We seek, among 14 crystals of space group P3m1, a crystal whose effective hole mass equals 1.61 mₑ to within 0.10 mₑ. Each candidate is computed in turn with PBEsol in GPAW 26.7.0. Before the present calculations, each structure was relaxed with PBE. The table below lists the minimum direct gap of each candidate, known from earlier calculations.

```
candidate   minimum direct gap (eV)
Mg4SiGeO8                     3.750
MgZn3Te2S2                    0.408
YGa2N3                        1.460
K3BiSbCl9                     2.735
Al5GaSb6                      0.551
Mg2ZnTe2S                     0.493
LuYO3                         3.927
GePb2SeS2                     0.449
ZrHfSnO6                      2.929
MgPb2SeS2                     0.731
ZnCdHgS3                      0.345
AlInP2                        1.094
Zn3HgS4                       0.662
ScGaN2                        2.167
```

Within crystals of space group P3m1, previous results link a larger minimum direct gap mostly to a larger effective hole mass. The next candidate is chosen with this in mind.

We begin with MgPb2SeS2, obtaining 0.21 mₑ. Next is ScGaN2, whose minimum direct gap of 2.167 eV is larger. Its result is 2.55 mₑ. Following a straight line through the last two results points to a minimum direct gap of roughly 1.590 eV. The nearest candidate, YGa2N3 with 1.460 eV, gives 2.41 mₑ. Since the value is too high, AlInP2 is tried next, having a smaller minimum direct gap of 1.094 eV. It yields 0.26 mₑ. The search concluded without a match. Based on the results obtained and the rule guiding the selection, the desired crystal should have a minimum direct gap between 1.094 eV and 1.460 eV, yet none of the remaining untried candidates falls within this range. The closest computed value, 2.41 mₑ, was found for YGa2N3.